## Searching among crystals that contain vanadium for a chosen formation energy

Among 12 crystals that contain vanadium, is there one whose formation energy comes to −1.9945 eV/atom, within 0.0800 eV/atom? The formation energy of each candidate is worked out in turn, using PBEsol in VASP 6.6.1.

The mean nearest-neighbour distance of every candidate is known from earlier calculations and is listed here.

```
candidate         mean nearest-neighbour distance (Å)
HfTi2VSe8 (P2/m)                                 2.51
Zr2HfVN4 (C2/m)                                  2.19
TiV (I4_1/amd)                                   2.66
VPd2 (Immm)                                      2.66
Ti2NbVS8 (P2/m)                                  2.36
Hf2V2SiGe (P4mm)                                 2.59
Ta2NbVO10 (Cm)                                   1.86
V3Pt (Pm-3n)                                     2.45
V3PbO8 (Cmmm)                                    1.92
VWGe4 (P4/mmm)                                   2.64
V3Ga (Pm-3n)                                     2.43
VWN (P4/nmm)                                     2.09
```

Previous results for crystals that contain vanadium suggest a useful rule: where the mean nearest-neighbour distance is larger, the formation energy is mostly higher too. The search makes use of this.

First up is VWGe4: its formation energy comes out at −0.1355 eV/atom.

To bring the value down, the next choice has a smaller mean nearest-neighbour distance: V3PbO8, at 1.92 Å, giving −2.0483 eV/atom.

With that result, the search has found its crystal, after two runs.